The target is a mean nearest-neighbour distance of 2.197 Å ± 0.002 Å for TiPbSO2 (P4/mmm). The pressure is varied, and each setting is evaluated with PBEsol in GPAW 26.7.0. Calculations are available only at 0, 2.5, 5 and 7.5 GPa.

The first run, at 0 GPa, gave 2.224 Å.

It is known that pressure usually brings the atoms closer together. Because the current value is too high, 5 GPa was chosen next, and it yielded 2.198 Å.

The required value of 2.197 Å is reproduced within the tolerance. No further settings were tried.